The question was at which pressure the density of LuInCu2 (Heusler) reached 10.58 g/cm³, within 0.06 g/cm³. I answered it with calculations using PET-MAD-S 1.6 in UPET. The set of settings open to calculation was 0, 5, 10 and 15 GPa, and nothing else.

I started at 0 GPa, which gave 10.13 g/cm³.

The result so far was too low, and pressure raises the density. That pointed to 5 GPa as the next setting, which gave 10.61 g/cm³. The result was within the tolerance, which ended the search after two runs.